# How the pressure changes the density of Pt3Sn (Cu3Au type)

Our task concerns Pt3Sn (Cu3Au type). We look for the pressure at which its density is 17.93 g/cm³, within 0.03 g/cm³. The calculations use MACE-MPA-0 and run in MACE. Only the following settings can be chosen for a run: 0, 2.5, 5 and 7.5 GPa.

First we try 0 GPa. We obtain 17.49 g/cm³. The current value is too low. Here the physics helps, since pressure raises the density. The next setting is therefore 2.5 GPa. It gives 17.70 g/cm³. A linear estimate from the last two runs points to about 5.2 GPa. We cannot use that exact value. The closest setting is 5 GPa, and it gives 17.91 g/cm³. The result is close enough to the target of 17.93 g/cm³. We can stop the search now.